We want to know at which biaxial strain in the (0001) plane the mean nearest-neighbour distance of LuInPd (P-62m) comes to 2.8010 Å, allowing a deviation of 0.0020 Å. Calculations with PBEsol in the unnamed plane-wave code give the answer. You may choose only among -2, -1, 0, +1 and +2 %, since no other settings can be run.

As a starting point, we take 0 %. The result is 2.8165 Å. To correct a value that is too high, we use the fact that stretching a crystal usually moves its atoms apart. This leads to -1 %, and the run gives 2.8085 Å. If we draw a straight line through the last two results, it meets the target at roughly -1.9 %. We use the closest setting, -2 %, and obtain 2.8021 Å. After three runs, we have our answer: at -2 %, the value is 2.8021 Å.

The following table shows each of the runs described above, in chronological order.

| strain (%) | mean nearest-neighbour distance (Å) |
|---|---|
| 0 | 2.8165 |
| -1 | 2.8085 |
| -2 | 2.8021 |